Which of 9 single layers has an effective electron mass of 0.62 mₑ, within 0.01 mₑ? We calculate the effective electron mass one candidate at a time with WC in SIESTA 5.4.2.

We already have the minimum direct gap for all candidates from earlier calculations. Here they are:

| candidate | minimum direct gap (eV) |
|---|---|
| ZrSn3S8 | 1.1 |
| PbSeO3 | 1.3 |
| HfSn3S8 | 1.2 |
| CdCl2 | 4.2 |
| W2TeS3 | 1.6 |
| PdSeO3 | 1.2 |
| TiSn3S8 | 0.9 |
| ZnCl2 | 5.1 |
| Mo2TeS3 | 1.5 |

For single layers, earlier calculations suggest that the minimum direct gap and the effective electron mass tend to rise together: a larger minimum direct gap mostly means a larger effective electron mass. That guides which candidate to try.

Our first calculation is for HfSn3S8 and gives 0.31 mₑ. Below the target. Mo2TeS3 has a larger minimum direct gap, 1.5 eV, and gives 0.62 mₑ. That matches the target of 0.62 mₑ, and the search ends after two runs.